The question was at which pressure the effective electron mass of ZrSi2GeO8 (P3) reached 0.725 mₑ, within 0.006 mₑ. We answered it with GLLB-SC calculations in GPAW 26.7.0. A prior relaxation with r2SCAN supplied the crystal structures. Runs were possible only at 0, 2, 4 and 8 GPa.

The first run was at 0 GPa. It gave 0.797 mₑ.

The first run had used the setting at one end of the range. Its result was too high. Only settings on one side were left. The next was 4 GPa. It gave 0.727 mₑ. The target was 0.725 mₑ, and this result fell within the tolerance. The search ended.